11 crystals that contain magnesium are candidates. Goal: transverse speed of sound 1.96 km/s within 0.05 km/s. The transverse speed of sound of each is computed in turn with PET-OMAD-S in UPET 0.3.1.

For each candidate, the volume per atom is already available from earlier calculations. Values are listed below.

| candidate | structure | volume per atom (Å³) |
|---|---|---|
| Mg2Zn2Te3S | Pm | 27.9 |
| MgGeTeSe | P4/mmm | 23.3 |
| MgZnHgTe3 | Imm2 | 31.9 |
| MgBeSe4 | P2_1/c | 19.2 |
| MgAg2 | Immm | 17.2 |
| Mg2ZnGe3S6 | P2/m | 18.0 |
| MgWS4 | P2/c | 20.0 |
| Li4Mg4BiAs3 | P-43m | 20.9 |
| MgZnGe2As4 | I-4 | 23.5 |
| MgCd3TeSe3 | P3m1 | 29.3 |
| Mg5TeSe4 | I-4m2 | 27.5 |

Guide for the choice: in earlier results on crystals that contain magnesium, those with a larger volume per atom mostly had a lower transverse speed of sound.

1. Starting with Mg2ZnGe3S6, the calculation gives 3.29 km/s.
2. Above target. MgCd3TeSe3, whose volume per atom is larger at 29.3 Å³, gives 1.63 km/s.
3. From a straight line through the last two points, the target corresponds to a volume per atom of about 27.1 Å³. Mg5TeSe4, at 27.5 Å³, comes nearest among those left and yields 1.93 km/s.

This crystal is the one sought. Search complete.